## Searching among crystals of space group R3m that contain selenium for a crystal with a chosen effective hole mass

Using VASP with PBE, the workflow calculates the effective hole mass of 14 crystals of space group R3m that contain selenium one by one until it finds a value of 0.261 mₑ, within 0.010 mₑ.

Earlier calculations already provide the band gap for every candidate, and these values are collected in the following table.

| candidate | band gap (eV) |
|---|---|
| GeSnTeSe | 0.42 |
| Mg5Te3Se2 | 1.75 |
| Cd8TeSe4S3 | 0.42 |
| MgZn4Se5 | 1.28 |
| Zn4SnTeSe4 | 0.66 |
| MgCd3SeS3 | 0.97 |
| Zn5Pb2SeS6 | 0.67 |
| MgZn3SeS3 | 1.58 |
| LuTlSeS | 1.15 |
| Mg3Cd4Te6Se | 0.72 |
| MgZn4Se4S | 1.35 |
| Mg3ZnTe3Se | 1.68 |
| Zn7Te5Se2 | 0.53 |
| MgPbTeSe | 0.55 |

Among crystals of space group R3m that contain selenium, earlier results show that those with a larger band gap mostly have a larger effective hole mass. This guides the choice of the next candidate.

1. The search starts with Mg5Te3Se2, and the calculation gives 0.505 mₑ.
2. Since the result lies above the target, a crystal with a smaller band gap is taken next: Mg3Cd4Te6Se, at 0.72 eV, which gives 0.315 mₑ.
3. This is too high, so the next candidate should have a smaller band gap. The choice is Zn7Te5Se2, whose band gap is 0.53 eV, and it gives 0.205 mₑ.
4. A straight line through the last two results puts the target at a band gap of about 0.63 eV. Of the remaining candidates, Zn4SnTeSe4 comes closest with 0.66 eV, and it gives 0.317 mₑ.
5. Drawing a straight line through the two most recent results places the target near a band gap of 0.60 eV. The nearest remaining crystal is MgPbTeSe, at 0.55 eV, which yields 0.271 mₑ.

Since the result lies within the tolerance around the target of 0.261 mₑ, this crystal is the one sought, and the search is complete.